We searched 11 crystals that contain zinc for a formation energy of -1.7406 eV/atom (within 0.0600 eV/atom). The formation energy of each candidate was computed in turn with PBEsol in Quantum ESPRESSO 7.5.

We start from the volume per atom values of the candidates, which earlier calculations have already provided.

```
candidate,structure,volume per atom (Å³)
ZnCuW2O8,P2,10.823
MgZnO2,P4/mmm,9.545
LiZn,CsCl type,13.842
Mg2ZnCdS4,P4mm,17.692
Zn3CdO4,Pm-3m,10.698
Zn4TeSeS2,P3m1,22.049
CdZnS2,R3m,21.884
ZnGeO2,Pmc2_1,14.971
MgZn5O6,P31m,11.810
Y2ZnRh,P4/mmm,20.540
Zn2SiGeP4,I-4,19.154
```

We are guided by earlier results for crystals that contain zinc, in which a larger volume per atom mostly came with a higher formation energy.

The first candidate is ZnGeO2, with a formation energy of -1.2977 eV/atom. Being above the target, this calls for a candidate with a smaller volume per atom. ZnCuW2O8, at 10.823 Å³, gives -1.7814 eV/atom. This is within the tolerance of the target value, so this crystal is the one we were looking for, found after two runs.